Using r2SCAN in VASP, we calculate the Fermi velocity of 10 crystals of space group P4/mmm that contain iridium one by one until one comes within 0.200 ×10⁵ m/s of 3.247 ×10⁵ m/s.

Earlier calculations give the volume per atom for each candidate:

| candidate | volume per atom (Å³) |
|---|---|
| HfIr | 17.19 |
| TiCo2Ir | 12.28 |
| IrRu | 13.92 |
| VIr | 13.71 |
| NbCo2Ir | 12.86 |
| NiIr | 12.46 |
| Al2Ir | 16.92 |
| IrRuSi2 | 12.86 |
| TaIr | 15.91 |
| TaCo2Ir | 12.87 |

In earlier results for crystals of space group P4/mmm that contain iridium, the crystals with a higher Fermi velocity were mostly the ones with a larger volume per atom, so we use the volume per atom to guide the search. The first candidate, NiIr, gives 4.251 ×10⁵ m/s. That is too high, so we pick a crystal with a smaller volume per atom next: TiCo2Ir, whose volume per atom is 12.28 Å³. It gives 3.243 ×10⁵ m/s. This crystal meets the target of 3.247 ×10⁵ m/s within the tolerance, and the search ends.